Among 12 films with (11-20) faces, one is sought whose density of states near the Fermi level is 1.18 states/eV per atom, within 0.03 states/eV per atom. Each candidate is calculated in turn, using LDA in CP2K 2026.2.

The table below lists the mean nearest-neighbour distance of each candidate. These values come from earlier calculations.

| candidate | crystal structure | film | mean nearest-neighbour distance (Å) |
|---|---|---|---|
| Al2CS(11-20) | R3m | 8.5 Å | 1.9406 |
| Al(11-20) | hcp | 9.9 Å | 2.7210 |
| SiGePbC(11-20) | P3m1 | 5.7 Å | 2.0372 |
| La3Cd4Hg2(11-20) | – | 8 Å, Cd at the surface | 3.0153 |
| MoC(11-20) | WC type | 7.3 Å | 2.0949 |
| NiGe(11-20) | R-3m | 5.6 Å | 2.3291 |
| Zr(11-20) | hcp | 11.1 Å | 3.0034 |
| LaAl2Ge2(11-20) | P-3m1 | 6.4 Å | 2.6084 |
| Y(11-20) | hcp | 9.0 Å | 3.3744 |
| NiCu(11-20) | R-3m | 6.2 Å | 2.3656 |
| NiCuSb2(11-20) | P-3m1 | 14.2 Å | 2.5092 |
| LaHg2(11-20) | P6/mmm | 12.5 Å | 3.0111 |

Earlier work on films with (11-20) faces gives a rule. A larger mean nearest-neighbour distance mostly means a higher density of states near the Fermi level. The search follows this rule.

The search begins with NiGe(11-20), which gives 0.58 states/eV per atom.

This falls short of the target. The next crystal, Zr(11-20), has a larger mean nearest-neighbour distance of 3.0034 Å. Its result is 1.16 states/eV per atom.

This crystal fits. Two runs were made in all.